For TaMoP2Cl2 (P-6m2), the mean nearest-neighbour distance depends on the pressure. We look for the setting that gives 2.4732 Å, within 0.0009 Å, using PBE+D3(BJ) in GPAW. Not every setting can be computed. The runs are limited to 0, 1, 2 and 4 GPa.

Our first run is at 2 GPa. It yields 2.4807 Å.

Here the result is too high. Since pressure usually brings the atoms closer together, we can tell where to look rather than guess. The next run uses 4 GPa, and it yields 2.4728 Å. The result lies within the tolerance, so no further runs are needed.